This search looks for the biaxial strain in the (001) plane at which the density of ZnS (zinc blende) comes to 3.996 g/cm³, to within 0.008 g/cm³. PBE calculations, run in GPAW 26.7.0. Only -1.2, 0, +1.2 and +2.4 % are open for calculation.

Starting at 0 %: 4.020 g/cm³.

Current result: too high. Because stretching a crystal usually lowers its density, +2.4 % is the setting to try next. The run gives 3.946 g/cm³.

Drawing a line through the last two results gives about +0.8 %. At +1.2 % the result is 3.981 g/cm³.

The search ends without a match. The target of 3.996 g/cm³ falls between the results for 0 % and +1.2 %, two neighbouring settings, and both miss the tolerance. +1.2 % comes closest, with 3.981 g/cm³. Linear interpolation puts the target near +0.7 %.